We seek a crystal among 11 crystals that contain germanium with a Fermi velocity of 6.143 ×10⁵ m/s, within 0.200 ×10⁵ m/s. The Fermi velocity is computed for one candidate at a time. The calculations use r2SCAN+SOC in the unnamed plane-wave code.

From earlier calculations we have the following mean nearest-neighbour distances.

| candidate | structure | mean nearest-neighbour distance (Å) |
|---|---|---|
| ScRuGe2 | Heusler | 2.74 |
| Cu3Ge | I4/mmm | 2.59 |
| Si2GeC | P3m1 | 2.04 |
| WMoSiGe | Pmm2 | 2.53 |
| PtGeTeSe | P4/mmm | 2.76 |
| SrAlGe | P-6m2 | 2.80 |
| WGe2 | I4/mmm | 2.67 |
| MoGeC2 | R3m | 1.99 |
| VIrRuGe | P4mm | 2.59 |
| IrRuSiGe | P4mm | 2.54 |
| HgGeTeS | P4/mmm | 2.85 |

Earlier results for crystals that contain germanium show a pattern. Those with a larger mean nearest-neighbour distance mostly have a higher Fermi velocity. This guides the choice.

First candidate: WMoSiGe, with a Fermi velocity of 4.112 ×10⁵ m/s. Too low. The next candidate needs a larger mean nearest-neighbour distance. We take SrAlGe, at 2.80 Å. The result is 6.175 ×10⁵ m/s. The result meets 6.143 ×10⁵ m/s. So this crystal is the answer.